Calculations with PBEsol in SIESTA were used to determine the biaxial strain in the (001) plane at which the volume per atom of Mg3BN3 (P4/mmm) reaches 10.531 Å³, within 0.040 Å³. No settings other than -2, -1, 0, +1 and +2 % were considered in the calculations.

The first run, at 0 %, gives 10.861 Å³. The next run used −2 %, which gave 10.514 Å³. This setting was chosen on the side indicated by physics, since stretching a crystal usually gives it more volume and the preceding value was too high. The deviation from the target is within the tolerance. The search was therefore closed.